The search covers 15 crystals of space group Pmm2 and seeks a minimum direct gap of 0.327 eV, within 0.060 eV, using PBE in FLEUR for one candidate after another. Before these calculations, a relaxation with PBEsol fixed the crystal structures.

The following table lists the mean atomic mass of each candidate, which is already known.

<table>
<tr><th>candidate</th><th>mean atomic mass (u)</th></tr>
<tr><td>Mg3AsP</td><td>35.8</td></tr>
<tr><td>Sc2GaInN4</td><td>41.3</td></tr>
<tr><td>YSc2InN4</td><td>43.7</td></tr>
<tr><td>Al4SbAsP2</td><td>45.8</td></tr>
<tr><td>Ca3SbP</td><td>54.6</td></tr>
<tr><td>BC2N</td><td>12.2</td></tr>
<tr><td>AlGaAsP</td><td>50.7</td></tr>
<tr><td>AlGaSbAs</td><td>73.3</td></tr>
<tr><td>MgZnHg2Te4</td><td>125.2</td></tr>
<tr><td>BeCd2HgSe4</td><td>93.8</td></tr>
<tr><td>BeCd2HgTe4</td><td>118.1</td></tr>
<tr><td>GaIn3P4</td><td>67.3</td></tr>
<tr><td>Al4SbAs2P</td><td>51.3</td></tr>
<tr><td>AlGaSbP</td><td>62.4</td></tr>
<tr><td>MgZnHg2S4</td><td>77.4</td></tr>
</table>

For crystals of space group Pmm2, earlier results link a higher mean atomic mass to a smaller minimum direct gap in most cases. The choice of the next candidate follows this trend. The first candidate is MgZnHg2S4. Its minimum direct gap is 0.689 eV. Since the value lies above the target, the search picks BeCd2HgSe4, whose mean atomic mass of 93.8 u is higher. It gives 0.500 eV. A straight line through the last two results reaches the target at a mean atomic mass near 108.8 u. Nearest among those left is BeCd2HgTe4 (118.1 u), with a result of 0.664 eV. Against the rule of thumb, BeCd2HgTe4 lands further from the target. The mean atomic mass is not all that counts. Since the value lies above the target, the search picks MgZnHg2Te4, whose mean atomic mass of 125.2 u is higher. It gives 0.308 eV. This crystal is the one the search looks for, so the search stops here.